Among 12 crystals of space group P6_3/mcm, I looked for one with a volume per atom of 11.3 Å³, give or take 0.6 Å³. Each candidate was calculated separately with PBE in VASP 6.6.1.

Known mean atomic mass for all candidates:

```
candidate,mean atomic mass (u)
Zr3H,68.7
C3N,12.5
Mg3Sn3N,63.3
ZrBr3,82.7
TaP3,68.5
PrRh3H,90.1
B3O,12.1
AlH7,4.3
Li3Si,12.2
SiC5,14.7
Si3F,25.8
TaW2Ge3,127.8
```

What helps here is that, in earlier results for crystals of space group P6_3/mcm, a higher mean atomic mass has mostly come with a larger volume per atom. So the mean atomic mass can guide which one to check. Starting with TaW2Ge3, the calculated volume per atom is 16.3 Å³. Too high. Moving to a lower mean atomic mass, the next candidate is PrRh3H (90.1 u), which gives 18.8 Å³. PrRh3H went in the opposite direction to what the mean atomic mass suggested, so the mean atomic mass is only a rough guide. Since the result is above the target, I picked a crystal with a lower mean atomic mass, TaP3 with 68.5 u, and got 16.8 Å³. From the last two results, a linear estimate gives a mean atomic mass of about 9.1 u. Of the remaining crystals, B3O is nearest with 12.1 u. Its result is 6.8 Å³. A straight line through the last two results puts the target at a mean atomic mass of about 37.5 u. Of the candidates left, Si3F is closest (25.8 u), and it gives 14.0 Å³. A straight-line fit to the last two points suggests a mean atomic mass of about 20.7 u. That makes SiC5 (14.7 u) the best remaining pick, and it comes out at 11.0 Å³. It's within the tolerance, so this is the one. Total: six runs.